Searching among crystals of space group I-42m for a target formation energy

To find which of 11 crystals of space group I-42m reaches a formation energy of -0.9280 eV/atom within 0.1000 eV/atom, the candidates are calculated one by one with PBEsol in Quantum ESPRESSO. From earlier calculations, the volume per atom is available for every candidate. These values appear in the table that follows.

```json
[
  {"candidate": "ScCd2CuS4", "volume per atom (Å³)": 22.42},
  {"candidate": "Mg4TeSe2S", "volume per atom (Å³)": 26.78},
  {"candidate": "KScHf2O6", "volume per atom (Å³)": 12.44},
  {"candidate": "TiCu4S4", "volume per atom (Å³)": 16.62},
  {"candidate": "Au3AsS4", "volume per atom (Å³)": 21.72},
  {"candidate": "Ba6AlGaO10", "volume per atom (Å³)": 16.73},
  {"candidate": "NaLaSn2O6", "volume per atom (Å³)": 12.87},
  {"candidate": "BaSc2HfO6", "volume per atom (Å³)": 12.64},
  {"candidate": "ZrHfNb2O8", "volume per atom (Å³)": 10.62},
  {"candidate": "MgCd2HgS4", "volume per atom (Å³)": 24.35},
  {"candidate": "BeCdPb2As4", "volume per atom (Å³)": 25.96}
]
```

As earlier results for crystals of space group I-42m show, those with a larger volume per atom tend to have a higher formation energy, which serves as a guide in choosing candidates.

1. With BaSc2HfO6 as the first candidate, the result is -3.2864 eV/atom.
2. Next comes MgCd2HgS4, chosen for its larger volume per atom of 24.35 Å³ because the last result was too low, and it yields -0.7109 eV/atom.
3. From a straight line through the last two points, a volume per atom of about 23.36 Å³ should meet the target. The nearest candidate left is ScCd2CuS4, at 22.42 Å³, giving -0.8862 eV/atom.

The tolerance is satisfied, which identifies this crystal as the one the search was looking for.